# A target mean nearest-neighbour distance among crystals that contain chlorine

The target is a mean nearest-neighbour distance of 2.72 Å, with a tolerance of 0.03 Å. There are 15 crystals that contain chlorine to choose from. Each mean nearest-neighbour distance comes from a PBE calculation in GPAW 26.7.0.

The table below gives the known mean atomic mass of every candidate.

```
candidate             mean atomic mass (u)
Cs2SnPbI3Cl3 (Pmmm)                    108
K2SnCl6 (P4/mnc)                        46
Li4BrCl3 (R-3m)                         27
LiCrAsCl (P3m1)                         42
MnClF (half-Heusler)                    36
NaBiCl2F2 (P4mm)                        57
CsGeI2Cl (Pmmm)                         99
NaCuCl2 (P3m1)                          39
K4Br3Cl (Pm-3m)                         54
K2ReBr3Cl3 (R3m)                        68
Cd4BiAsCl2 (P3m1)                      101
BaPbCl2F2 (R-3m)                        76
Rb2AgBiCl6 (P4/mmm)                     70
NaLi5CdCl8 (Immm)                       30
Na4ClF3 (Pm-3m)                         23
```

The choice of candidate relies on earlier results for crystals that contain chlorine. In those results, the mean nearest-neighbour distance is mostly larger where the mean atomic mass is higher. First, CsGeI2Cl is calculated. It gives 3.08 Å. The value is too high. The next crystal, NaBiCl2F2, has a lower mean atomic mass of 57 u. The result is 2.58 Å. This lies below the target. Next is Rb2AgBiCl6, whose mean atomic mass is higher, at 70 u. Its result is 2.84 Å. From a straight line through the last two results, the mean atomic mass should be about 64 u. K2ReBr3Cl3, with 68 u, is the nearest one left. It gives 2.70 Å. This matches the target of 2.72 Å within the tolerance. The search ends with this crystal.